The aim is a mean nearest-neighbour distance of 2.5956 Å for Cd2SeS (P3m1), with a tolerance of 0.0006 Å. The required strain along [0001] under uniaxial stress is located by a series of PBE calculations in VASP. The settings considered here are restricted to -1.5, -0.75, 0, +0.75 and +1.5 %.

The first run, at +1.5 %, yields 2.6073 Å. It is known that stretching a crystal usually moves its atoms apart. With the current value too high, the calculation was therefore repeated at 0 %, which yielded 2.6001 Å.

A straight line through the last two runs reaches the target at about −0.94 %. The nearest available setting, −0.75 %, gives 2.5969 Å. The change was in the correct direction but insufficient. A run further on, at −1.5 %, yields 2.5940 Å. No setting was found that meets the target. The results for −1.5 % and −0.75 %, which are adjacent, enclose 2.5956 Å, yet both lie outside the tolerance. The nearest value, 2.5969 Å, is obtained with −0.75 %, and a straight line between the two results reaches the target at roughly −1.09 %.